Let's find which share of Cd replaced by Zn brings the lattice parameter a of CdO (rock salt) to 4.419 Å, within 0.020 Å. The calculations use PBEsol in VASP. The set of possible runs is limited to 0, 25, 50, 75 and 100 %.

We start at 100 % and get 4.274 Å. So the opening run was at the edge of the range, and it gave too low a value. There is no room to go further out, which means every remaining candidate is on one side. We take 75 % next and get 4.414 Å. Since this is within the tolerance of the target value, there is no need for another run.